Finding the biaxial strain in the (0001) plane that gives Al2O3 (R-3c) a set band gap

Target: a band gap of 5.707 eV for Al2O3 (R-3c), within 0.020 eV. Calculations with PBE in VASP search over biaxial strain in the (0001) plane. The search is limited to runs at -1, -0.5, 0, +0.5 and +1 %.

Run one: -1 %, with 6.051 eV.

The first run used the extreme setting and gave a value that is too high, so only settings on one side remain. The next is -0.5 %, which gives 5.966 eV.

On a straight line through the last two points, the target lies at about +1.02 %. A run at the nearest setting, +1 %, gives 5.555 eV.

The last two runs, joined by a straight line, point to about +0.45 %. +0.5 % is the closest available and gives 5.704 eV.

That is close enough to 5.707 eV, within tolerance, so no further run is made.

The runs above, in sequence:

```
strain (%)  band gap (eV)
-1                  6.051
-0.5                5.966
1                   5.555
0.5                 5.704
```